# Target lattice parameter c of In2CuAuTe4 (I-4) and the share of In replaced by Al that yields it

Calculations with PET-OMat-S in UPET determine at which share of In replaced by Al the lattice parameter c of In2CuAuTe4 (I-4) comes to 6.365 Å within 0.010 Å. The available settings are limited to 0, 25, 50, 75 and 100 %.

We start at 100 % and obtain 6.203 Å. Since the first run starts from the edge of the range and gives too low a value, the search can only move one way. The run with 75 % follows and gives 6.237 Å. The last step went the right way but not far enough, so we continue to 50 %. This gives 6.280 Å. A linear estimate from the last two runs places the target near 1 %. We run the closest available setting, 0 %, and obtain 6.391 Å. Since the results at 0 % and 50 % bracket the target, we calculate at 25 % in between and obtain 6.335 Å. The target of 6.365 Å falls between the results of the adjacent settings 0 % and 25 %. Both miss the tolerance, so the search finds no suitable setting. The best of the two is 0 %, which gives 6.391 Å, and a straight line between the results meets the target at about 12 %.